Finding the pressure at which Zn3Cd2SeS4 (R3m) reaches a target density

The exercise asked at which pressure the density of Zn3Cd2SeS4 (R3m) reached 4.695 g/cm³, within 0.007 g/cm³. Calculations with r2SCAN in VASP 6.6.1 were used to answer it. The available settings were 0, 0.5, 1 and 1.5 GPa, and no calculations were made between or beyond them.

At 0 GPa, the first calculation gave 4.643 g/cm³. The result so far was too low. Since pressure raises the density, the next run used 1 GPa, which gave 4.710 g/cm³. With the target between the values at 0 GPa and 1 GPa, the next setting was 0.5 GPa, in between. It gave 4.677 g/cm³. Between 0.5 GPa and 1 GPa there were no further settings to try. The target, 4.695 g/cm³, lay between their results, and both missed it by more than the tolerance. The closest result was 4.710 g/cm³, from 1 GPa. A linear interpolation reached the target at about 0.77 GPa.